### Search among crystals that contain sulfur for a given band gap

This search looks for a band gap of 2.1 eV, within 0.1 eV, among 11 crystals that contain sulfur. Each candidate is calculated in turn, using mBJ in VASP. The structures used here come from an earlier relaxation with PBEsol. The table lists the mean atomic mass of each candidate. These values are already known.

| candidate | structure | mean atomic mass (u) |
|---|---|---|
| Zn3TeSeS | P3m1 | 72.46 |
| Zr2SN2 | P-3m1 | 48.50 |
| MgZn3SeS3 | R3m | 49.45 |
| MgCd3S4 | R3m | 61.22 |
| Ga2Cu2SeS3 | C2 | 55.21 |
| Rb2S3N2O3 | Pm | 34.31 |
| Pb4Te3S | Pm-3m | 155.46 |
| ZrHf3S8 | P-42m | 73.60 |
| Cd4Hg4SeS7 | Pm | 97.21 |
| Nb2ZnCdS7 | C2 | 53.46 |
| Zn2Hg4Te3Se2S | Pm | 125.49 |

For crystals that contain sulfur, earlier results link the two properties. Those with a higher mean atomic mass mostly have a smaller band gap. The next candidate is chosen on this basis. The first candidate is Zn3TeSeS. Its band gap comes out as 1.7 eV. This falls short. The next candidate, Ga2Cu2SeS3, has a lower mean atomic mass of 55.21 u. Its result is 1.4 eV. The result for Ga2Cu2SeS3 does not follow the rule of thumb. So mean atomic mass does not explain everything. The search continues. Since the result is too low, the next candidate should have a lower mean atomic mass. Rb2S3N2O3, at 34.31 u, gives 2.1 eV. This is the crystal the search looked for.